### Search among crystals of space group Pm for a crystal with a given band gap

I want to find, among 13 crystals of space group Pm, one with a band gap of 2.825 eV, within 0.100 eV. I compute the candidates one after another with HSE06@PBE in GPAW 26.7.0. Before these calculations, I had relaxed the crystal structures with PBE+D3(BJ).

I use the known mean atomic mass of each candidate, given in this table:

```
candidate      mean atomic mass (u)
Sb4Te2SeS3                     91.7
WMo3Te2S6                      76.6
Bi4SeS5                       107.5
AlGaIn2Te2Se2                  92.4
Al3B5N8                        15.4
Mo4TeSe4S3                     77.0
Mg2BrCl3                       39.1
In8Se5S3                       88.1
InBi2SbTe4S2                  122.9
Sb2As2Te3Se3                  101.3
Ga8Se5S3                       65.6
Bi4Sb4Te5Se6S                 123.3
Al8Se5S3                       44.2
```

For crystals of space group Pm, earlier results show the mean atomic mass and the band gap mostly moving in opposite directions: a higher mean atomic mass, a smaller band gap. I choose the candidates with this in mind.

1. The first candidate is Sb2As2Te3Se3, which gives 0.409 eV.
2. The last value is too low. I continue with Al8Se5S3, whose mean atomic mass of 44.2 u is lower, and get 1.876 eV.
3. Too low. The next candidate has a lower mean atomic mass: Al3B5N8 (15.4 u). The result is 2.801 eV.

The result is close enough to 2.825 eV, so this crystal is my answer.